The pressure is adjusted until the volume per atom of Lu2MgO4 (I4/mmm) lies within 0.02 Å³ of 10.67 Å³. Each run uses LDA as implemented in VASP 6.6.1. Only the settings 0, 1.5, 3, 4.5 and 6 GPa are accessible in the calculations.

The initial setting is 0 GPa. It gives 10.84 Å³.

It is known that pressure lowers the volume per atom. With the current value too high, this fixes the side on which the next setting lies. The run at 3 GPa gave 10.67 Å³.

This value is within the tolerance. The search ends after two runs.